Biaxial strain in the (110) plane required for a target band gap in BaS (rock salt)

The question is which biaxial strain in the (110) plane brings the band gap of BaS (rock salt) to 1.851 eV, with a tolerance of 0.007 eV. It is answered with PBEsol calculations in Quantum ESPRESSO. Results can be obtained for -2.4, -1.6, -0.8 and 0 %, and for no setting in between or beyond.

A first run at 0 % yields 1.984 eV.

The first run used the setting at one end of the range. Its value was too high. Only settings on one side are left, so -1.6 % is next. It gives 1.900 eV.

A linear estimate based on the last two runs gives roughly -2.53 %. The next run uses -2.4 %, nearest to that, and yields 1.853 eV.

The result lies close enough to the target of 1.851 eV, so no further run is needed.

The table below lists all runs described above in the order they were performed.

| strain (%) | band gap (eV) |
|---|---|
| 0 | 1.984 |
| -1.6 | 1.900 |
| -2.4 | 1.853 |